## Finding the share of Al replaced by Ga that gives AlAgS2 (P3m1) a set density

Target: a density of 4.53 g/cm³ for AlAgS2 (P3m1), within 0.04 g/cm³. Calculations with PBEsol in SIESTA 5.4.2 search over share of Al replaced by Ga. The search is limited to runs at 0, 33.3, 66.7 and 100 %.

At 100 %, the result is 5.37 g/cm³.
The first run used the extreme setting and gave a value that is too high, so only settings on one side remain. The next is 66.7 %, which gives 5.10 g/cm³.
Right direction, too short a step. The next run, at 33.3 %, gives 4.83 g/cm³.
Not far enough yet. Continuing to 0 % gives 4.56 g/cm³.
That meets the target of 4.53 g/cm³ within tolerance. The search stops here, after four runs.

The table below lists each run in the order it was made.

| share replaced (%) | density (g/cm³) |
|---|---|
| 100 | 5.37 |
| 66.7 | 5.10 |
| 33.3 | 4.83 |
| 0 | 4.56 |